Search among crystals that contain indium for a set formation energy

Using SIESTA 5.4.2 with PBE+D3, we calculate the formation energy of 11 crystals that contain indium one by one until one comes to -0.696 eV/atom, within 0.060 eV/atom. Earlier calculations give the volume per atom of each candidate:

```json
[
  {"candidate": "In3BP4 (P-43m)", "volume per atom (Å³)": 21.91},
  {"candidate": "ZnIn2S4 (R3m)", "volume per atom (Å³)": 23.23},
  {"candidate": "GaInSb2 (F-43m)", "volume per atom (Å³)": 32.96},
  {"candidate": "AlInP6O18 (P1)", "volume per atom (Å³)": 12.35},
  {"candidate": "Ga3In2As5 (C2)", "volume per atom (Å³)": 25.87},
  {"candidate": "In4SbAsP2 (Cm)", "volume per atom (Å³)": 29.39},
  {"candidate": "AlGaIn2As4 (Cm)", "volume per atom (Å³)": 26.26},
  {"candidate": "Ba3In2Se3O3 (Imm2)", "volume per atom (Å³)": 25.70},
  {"candidate": "AlGaInN3 (Cm)", "volume per atom (Å³)": 12.60},
  {"candidate": "GaInO2 (R3m)", "volume per atom (Å³)": 15.39},
  {"candidate": "Ga2In3Sb3As2 (R3m)", "volume per atom (Å³)": 31.11}
]
```

In earlier results for crystals that contain indium, the volume per atom and the formation energy mostly rose together, with a larger volume per atom matching a higher formation energy. This informs which candidate comes next.

The first candidate is In4SbAsP2, and its formation energy comes out as -0.191 eV/atom. Since the value is above the target, we turn to ZnIn2S4, with a smaller volume per atom of 23.23 Å³. It returns -0.704 eV/atom. This crystal falls within the tolerance and is therefore the match. The search took two runs.